# Finding the biaxial strain in the (11-20) plane that gives WO3 (P6/mmm) the right minimum direct gap

To settle which biaxial strain in the (11-20) plane yields a minimum direct gap of 2.651 eV for WO3 (P6/mmm), within 0.020 eV, a series of DD-RSH-CAM calculations was run in VASP. All values refer to crystal structures that were relaxed beforehand with HSE06. Because runs can only be performed at -1, 0, +1 and +2 %, the question comes down to choosing among these settings.

At 0 %, the opening run comes out at 2.780 eV.

Since the value is too high and the direction is not yet known, a second run is made at +2 %. It yields 2.614 eV.

The runs at 0 % and +2 % fall on either side of the target, so the next one goes to +1 %, between them, giving 2.705 eV.

Settings +1 % and +2 % sit next to each other in the available range, and the target of 2.651 eV falls between their results. Neither is close enough to count, however. The best that can be offered is +2 %, which gives 2.614 eV, together with a linear estimate of about +1.6 % for where the target would be reached.

Gathered in one place, the runs look like this, listed from first to last.

| strain (%) | minimum direct gap (eV) |
|---|---|
| 0 | 2.780 |
| 2 | 2.614 |
| 1 | 2.705 |